Finding the share of Cl replaced by Br that gives Cs2AgAuCl6 (I4/mmm) a chosen formation energy

The share of Cl replaced by Br is adjusted until the formation energy of Cs2AgAuCl6 (I4/mmm) lies within 0.0040 eV/atom of -1.0720 eV/atom. Each run uses PBEsol as implemented in VASP 6.6.1. Runs could be carried out at 0, 33.3, 50, 83.3 and 100 % and at no other setting.

The search begins at 33.3 %, which gives -1.1188 eV/atom. This value is too low. A single run does not show which way to go, so a second run is made at 50 %. It gives -1.1014 eV/atom. Drawing a straight line through the last two points places the target near 78 %. At 83.3 %, the nearest setting, the result is -1.0722 eV/atom. With this result, the target of -1.0720 eV/atom is met within the tolerance. The search is complete.

The complete set of runs is given below in the order of execution.

| share replaced (%) | formation energy (eV/atom) |
|---|---|
| 33.3 | -1.1188 |
| 50 | -1.1014 |
| 83.3 | -1.0722 |